Which shear strain between [1-100] and [11-20] brings the mean nearest-neighbour distance of LuAgSi (P-62m) to 2.721 Å within 0.001 Å? r2SCAN runs in VASP 6.6.1 decide it. The settings are limited to 0, +1.12, +2.25 and +3.38 %.

First run at +3.38 %: 2.708 Å. Value too low at the extreme setting of the first run. That leaves settings on one side only. Next: +2.25 %, giving 2.714 Å. A straight line through the last two results points to about +0.9 %. +1.12 % is the nearest setting and gives 2.720 Å. This is within tolerance, and the search ends after three runs.